Calculations with HSE06@PBE in GPAW 26.7.0 determine which biaxial strain in the (001) plane brings the band gap of MgIr2O4 (spinel) to 2.439 eV, within 0.010 eV. The structures used here come from a prior relaxation with PBEsol. The available settings are restricted to 0, +1, +2 and +3 %.

Run 1 is made at 0 %. Result: 2.694 eV. The first run used the outermost setting and gave a value that is too high. Only settings on one side remain, so the next run uses +1 %. It gives 2.649 eV. The previous step went the right way but fell short. At +2 %, further along, the result is 2.542 eV. The last two runs define a straight line that meets the target at about +3.0 %. At +3 %, the nearest setting available, the result is 2.436 eV. The run at +3 % gives 2.436 eV, which meets the target of 2.439 eV. The search is complete after four runs.